**Finding the shear strain between [1-100] and [0001] at which AlGa2N3 (P3m1) reaches a target mean nearest-neighbour distance**

At which shear strain between [1-100] and [0001] does the mean nearest-neighbour distance of AlGa2N3 (P3m1) reach 1.9307 Å, within 0.0008 Å? I answer this with PET-OMat-S calculations in UPET. Available settings: 0, +2.25, +4.5 and +6.75 %. Calculations at other settings are not possible.

The first run, at 0 %, gives 1.9327 Å. My first run used the setting at one end of the range, and its result came out too high. That leaves only settings on one side, so I ran +4.5 % next, which gives 1.9249 Å.

With the target between the values at 0 % and +4.5 %, I choose +2.25 % next. The result is 1.9285 Å. I stop here without a hit. The target, 1.9307 Å, falls between the results for the adjacent settings 0 % and +2.25 %, and neither result is close enough. I record 0 % as the closest, with 1.9327 Å, and a linear estimate of about +1.1 % for the point where 1.9307 Å would be reached.